## Which of the crystals that contain gallium has the required formation energy

Which of 12 crystals that contain gallium has a formation energy of -0.4682 eV/atom, within 0.0400 eV/atom? We calculated the formation energy for one candidate at a time with PBE+D3 in VASP.

Each candidate's mean atomic mass, already known, is given below.

```
candidate	structure	mean atomic mass (u)
GaInCu2O4	P-3m1	47
Ga3SbAs2	I-4m2	80
Al2GaInSb4	R3m	91
GaCuO2	P3m1	41
Ga4In2SbAs5	P3m1	84
Ga6PN5	P3m1	43
Ga3InS4	P3m1	57
Ga4TeSeS2	P3m1	69
GaInSe2	P6_3mc	86
Ga2AsP	R3m	61
AlGaIn2As4	P-42m	78
Ga3Te4	Fd-3m	103
```

The choice is guided by earlier results for crystals that contain gallium: in these, a higher mean atomic mass usually comes with a higher formation energy. The search starts with GaInCu2O4, giving -1.2183 eV/atom. Too low. A higher mean atomic mass should help, so GaInSe2 (86 u) comes next, giving -0.5429 eV/atom. From the last two runs, a linear estimate points to a mean atomic mass of about 90 u. Al2GaInSb4, with 91 u, is closest among the rest and yields -0.1316 eV/atom. The search ends without a match. Judging by the results so far and the rule that guided the search, the crystal sought should have a mean atomic mass between 86 u and 91 u, but none of the untried candidates falls within that range. The closest result was that of GaInSe2, at -0.5429 eV/atom.